To find a crystal with a mean nearest-neighbour distance of 1.67 Å, within 0.04 Å, among 14 crystals of space group I-42m, we calculate the mean nearest-neighbour distance of the candidates one by one, with rev-vdW-DF2 in VASP. For every candidate we already have the mean atomic mass, and the table gives it.

| candidate | mean atomic mass (u) |
|---|---|
| ZnGa2S4 | 47.6 |
| ZnCu2GeS4 | 49.2 |
| CdCu2GeTe4 | 102.8 |
| Cu2HgSnTe4 | 119.6 |
| Li2AlGaI8 | 93.8 |
| TiZnCu2S4 | 46.1 |
| Si3GeO8 | 23.7 |
| AlPO4 | 20.3 |
| Cu2HgPbTe4 | 130.7 |
| Cu2WS4 | 62.7 |
| SiGe3S8 | 41.9 |
| WSi2GeO8 | 36.7 |
| Si3GeS8 | 34.4 |
| CdAg2GeTe4 | 113.9 |

For crystals of space group I-42m, earlier results suggest that where the mean atomic mass is higher, the mean nearest-neighbour distance is mostly larger as well. That points us toward the next candidate. Our first choice is Si3GeS8. The result is 2.17 Å. We are above the target, so we move to a lower mean atomic mass and take AlPO4 (20.3 u). The result is 1.61 Å. From a linear estimate based on the last two results, the target lies at a mean atomic mass of about 21.8 u. The nearest remaining candidate, Si3GeO8 with 23.7 u, gives 1.67 Å. The search is complete after three runs, since this crystal meets the requirement.